Which of 8 crystals of space group P-4m2 that contain silver has a bulk modulus of 121.58 GPa, within 3.00 GPa? Calculations with MACE-MPA-0 in MACE answer this, one candidate at a time. Earlier calculations provide the volume per atom for every candidate, as collected below.

\begin{tabular}{lr}
\hline
candidate & volume per atom (Å³) \\
\hline
In3AgP2Se2 & 27.829 \\
Mn2Ni3Ag3 & 14.385 \\
Ni3Ag3Sn2 & 15.894 \\
In3AgSb2Se2 & 32.619 \\
AgInTe2 & 35.076 \\
In3AgSe2N2 & 21.627 \\
Cs2K3AgTeO2 & 35.093 \\
Na3Ag3I2O2 & 20.528 \\
\hline
\end{tabular}

Earlier results for crystals of space group P-4m2 that contain silver show that those with a larger volume per atom mostly have a lower bulk modulus. This guides the choice among the candidates. Taking In3AgSe2N2 as the first candidate, we obtain a bulk modulus of 72.23 GPa. Since the result falls short of the target, we turn to a smaller volume per atom and take Ni3Ag3Sn2, with 15.894 Å³, which gives 110.83 GPa. The value is below the target, and the next candidate is therefore Mn2Ni3Ag3, whose volume per atom of 14.385 Å³ is smaller. Its result is 122.91 GPa. This meets the target 121.58 GPa within the tolerance, and the search among the crystals concludes after three runs.